### Comparing crystals of space group Fm-3m against a target minimum direct gap

Calculations with HSE06, run in VASP, are made one candidate at a time to find which of 10 crystals of space group Fm-3m reaches a minimum direct gap of 4.77 eV, within 0.10 eV. These calculations start from structures that had already been relaxed with r2SCAN. The table below lists the mean atomic mass of each candidate, which is already known.

```
candidate  mean atomic mass (u)
Cs2PtBr6                    104
Sr2LaNbO6                    50
TiSnF6                       35
TiSnCl6                      47
Cs2SnBr6                     96
Sr2TiSnO6                    44
Sr6BiPN2                     79
Cs2LiYCl6                    57
LaCl3                        61
TiSnBr6                      81
```

Earlier results for crystals of space group Fm-3m show that those with a higher mean atomic mass mostly have a smaller minimum direct gap. This guides the choice of candidates.

First in line is LaCl3, with a calculated value of 4.21 eV.

This is too low, so a crystal with a lower mean atomic mass is tried next: Sr2LaNbO6, whose mean atomic mass is 50 u. It gives 4.56 eV.

Next comes Sr2TiSnO6, whose mean atomic mass of 44 u is closest to the linear estimate of 43 u. Its result is 4.81 eV.

With this result, the search has found its crystal after three runs.